The aim is to locate the thickness of a film with (010) faces for which the band gap of Zn2Cd2TeSe3 (Cm) comes to 1.38 eV within 0.05 eV, using PBEsol in GPAW 26.7.0. Keep in mind that the available settings are limited to 4.2, 6.3, 8.4 and 10.5 Å.

The first run, at 6.3 Å, gives 1.80 eV.

The value is above the target. With only one run there is no way to know which direction helps, so a second calculation at 4.2 Å follows and yields 2.39 eV.

The last step went the wrong way, so the next run is on the other side, at 8.4 Å, giving 1.60 eV.

The change was in the right direction, though not enough of it, so the next run continues to 10.5 Å. The result is 1.41 eV.

The result is within the tolerance, which ends the search after four runs.

All of the runs mentioned so far are collected below, in the order in which they were made.

\begin{tabular}{lr}
\hline
thickness (Å) & band gap (eV) \\
\hline
6.3 & 1.80 \\
4.2 & 2.39 \\
8.4 & 1.60 \\
10.5 & 1.41 \\
\hline
\end{tabular}